Among 10 crystals of space group P4/mmm that contain silver, one with an elastic constant C11 of 146 GPa, within 5 GPa, is sought. The elastic constant C11 is calculated for one candidate after another with PBE in VASP.

Values of the formation energy, obtained in earlier calculations, are given for each candidate in the following table.

```
candidate  formation energy (eV/atom)
Al3NiAg2                        -0.23
AgAuO                            0.21
Zn2CuAg                         -0.06
Ag2ClF                          -0.68
AgHgO                            0.07
CuAgCl2                         -0.29
AgAu                            -0.06
LiAgCl2                         -1.11
CsAgF2                          -1.64
AgPt                             0.05
```

It is known from earlier results for crystals of space group P4/mmm that contain silver that the elastic constant C11 is mostly higher when the formation energy is higher. The search is directed accordingly. As the first candidate, AgAu is calculated, and its elastic constant C11 comes out as 164 GPa. The value lies above the target. The next candidate, Al3NiAg2, has a lower formation energy (-0.23 eV/atom) and yields 143 GPa. The crystal sought is thus found after two runs.